Which of 8 crystals of two elements has a bulk modulus of 58.32 GPa, within 3.00 GPa? We calculate the bulk modulus with RPBE+D3 in VASP 6.6.1, one candidate at a time.

For each candidate, the volume per atom is known from earlier calculations, as shown in the table.

<table>
<tr><th>candidate</th><th>structure</th><th>volume per atom (Å³)</th></tr>
<tr><td>InSb</td><td>zinc blende</td><td>36.05</td></tr>
<tr><td>InP</td><td>zinc blende</td><td>26.25</td></tr>
<tr><td>InN</td><td>zinc blende</td><td>16.13</td></tr>
<tr><td>AlN</td><td>wurtzite</td><td>10.50</td></tr>
<tr><td>InAs</td><td>zinc blende</td><td>29.33</td></tr>
<tr><td>AlP</td><td>wurtzite</td><td>20.58</td></tr>
<tr><td>AlSb</td><td>wurtzite</td><td>29.79</td></tr>
<tr><td>GaSb</td><td>zinc blende</td><td>29.60</td></tr>
</table>

To choose the next candidate, we use a trend seen in earlier results for crystals of two elements: those with a larger volume per atom mostly have a lower bulk modulus.

We start with AlSb. Its bulk modulus is 52.74 GPa.

That is too low, so the next candidate should have a smaller volume per atom: GaSb, with 29.60 Å³. It gives 47.63 GPa.

This goes against the rule of thumb: GaSb takes us further from the target. Clearly the volume per atom is not the only factor, and the search goes on. Since we are below the target, we move to a smaller volume per atom and try InAs, with a volume per atom of 29.33 Å³. This gives 48.84 GPa.

We need a higher result, which points to a smaller volume per atom. InP, with 26.25 Å³, gives 59.07 GPa.

That is close enough to the target of 58.32 GPa, so the search ends with this crystal after four runs.